This part of the data set records a search for the strain along [001] under uniaxial stress that brings the volume per atom of WMoB8 (C2/m) to 8.42 Å³, to within 0.01 Å³, using calculations with PET-MAD-S 1.6 in UPET. The settings available for runs are -1.2, 0, +1.2 and +2.4 %, and each run uses exactly one of them.

Starting at +1.2 %, the value obtained is 8.50 Å³.

The result up to here was too high. Given that stretching a crystal usually gives it more volume, the appropriate next setting was 0 %, and it gave 8.42 Å³.

This meets the target of 8.42 Å³ within the tolerance, and the search stopped after two runs in total.